The question was at which biaxial strain in the (001) plane the volume per atom of HgTe (zinc blende) reaches 36.17 Å³, within 0.07 Å³. We answered it with MACE-MPA-0 calculations in MACE 0.3.16. The possible settings were -4.5, -3, -1.5 and 0 %, and runs were restricted to these.

A first run was made at -1.5 % and gave 36.65 Å³. Because stretching a crystal usually gives it more volume and the last result was too high, the next setting followed directly: -4.5 %. Its run gave 35.70 Å³. Drawing a straight line through the last two results put the target near -3.0 %. The closest setting we could use was -3 %. It gave 36.18 Å³. This was close enough to 36.17 Å³, which ended the search after three runs.